For Ca2ZrTiO6 (P4/mmm), we look for the pressure that brings the density to 4.43 g/cm³, within 0.01 g/cm³. The runs are done with PET-OMAD-S+D3(BJ) in UPET. Runs can only be done at 0, 2, 4 and 8 GPa. Nothing in between is available.

Starting at 4 GPa, the calculation returns 4.35 g/cm³.

The value so far is too low. Since pressure raises the density, the next run moves to 8 GPa, which gives 4.43 g/cm³. This lies within the tolerance, and the search ends.